### Finding the pressure that gave CaCu2Si2 (I4/mmm) a set lattice parameter c

Goal: a lattice parameter c of 9.737 Å (within 0.007 Å) for CaCu2Si2 (I4/mmm), to be reached by adjusting the pressure. All runs used PET-OMat-S in UPET. Settings available for the runs: 0, 2, 4, 6 and 8 GPa. Nothing in between could be run.

The first run, at 0 GPa, gave 9.896 Å. Result too high. Because pressure usually shortens the lattice parameters, the search moved to 4 GPa, which returned 9.795 Å.

The last two results, joined by a straight line, put the target near 6.3 GPa. The next run was at 6 GPa, the closest available, and gave 9.755 Å. The last step went the right way but not far enough, so the next run was at 8 GPa, further on. It gave 9.721 Å. The search ended without a match. The target, 9.737 Å, lay between the results for 6 GPa and 8 GPa, two neighbouring settings, yet both missed it by more than the tolerance. 8 GPa came closest at 9.721 Å. Linear interpolation put the target at roughly 7.1 GPa.